### Thickness of a film with (10-10) faces and the electron affinity of LiGaPb2O6 (P-31m): locating a target value

Exercise: at which thickness of a film with (10-10) faces does the electron affinity of LiGaPb2O6 (P-31m) reach 5.70 eV, within 0.02 eV? We answer this with calculations using r2SCAN in VASP. The allowed settings are 4.7, 9.3, 14 and 18.7 Å. We cannot run a calculation at any other setting.

First, a run at 18.7 Å. This gives 6.24 eV. The first run used a setting at one end of the range, and its value is too high. Only settings on one side remain. The next run uses 14 Å. It gives 6.07 eV. Right direction, not far enough. Next is 9.3 Å, which gives 5.71 eV. The result lies within the tolerance. We are done after three runs.